Calculations with r2SCAN, run in VASP 6.6.1, were used to find the share of S replaced by Se that brings the lattice parameter a of WS2 (single layer) to 3.2006 Å, allowing a deviation of 0.0070 Å. Calculations for this entry are available only at 0, 16.7, 66.7, 83.3 and 100 %.

The search begins at 100 %, where the result is 3.3163 Å. Too high at the extreme setting, so the next run moves inward. At 83.3 % the result is 3.2926 Å. A linear estimate from the last two results puts the target near 18 %, so the next run is at 16.7 %, the closest setting available, and gives 3.2031 Å. The result lies within the allowed deviation from the target, so the search ends after three runs.